This search asks at which pressure the longitudinal speed of sound of MgO (rock salt) reaches 10.158 km/s, within 0.030 km/s. PBEsol calculations in Quantum ESPRESSO 7.5 answer it. Runs exist only at the following settings: 0, 3, 6 and 9 GPa.

The search begins at 0 GPa, which gives 9.527 km/s. A value that is too low at the outermost setting leaves only one direction open. The search therefore tries 6 GPa next and obtains 9.951 km/s. From a linear estimate through the last two points, the target lies near 8.9 GPa. We take 9 GPa, the nearest setting, and get 10.139 km/s. With this result inside the tolerance, the search is complete.